Which of the crystals of space group R-3 has the wanted band gap

Among 14 crystals of space group R-3, we look for one with a band gap of 4.962 eV, to within 0.200 eV. Each candidate is calculated in turn with PBEsol, using Quantum ESPRESSO. The following table lists the formation energy for each candidate, taken from earlier calculations.

```
candidate   formation energy (eV/atom)
La2ScTiO6                        -3.44
Ba2CuB6O12                       -2.45
ScInBi2O6                        -1.88
CoNiO3                           -1.02
Na8HfO6                          -1.75
Na3YCl6                          -2.05
AlGaB2O6                         -2.51
KNbO3                            -2.60
InCu6AuS4                         0.03
ScAl3O6                          -3.18
Cr3FeS8                          -0.60
Hf2ZnHgO6                        -2.47
TiRuBi2O6                        -1.61
CrMo2N3                          -0.64
```

For crystals of space group R-3, earlier results suggest that where the formation energy is higher, the band gap is mostly smaller. That points us toward the next candidate. The first candidate is Na8HfO6, and its band gap comes out as 2.615 eV. The value falls short, so we go to ScAl3O6, whose formation energy of -3.18 eV/atom is lower. We obtain 4.902 eV. This is the crystal we were looking for, and the search ends here.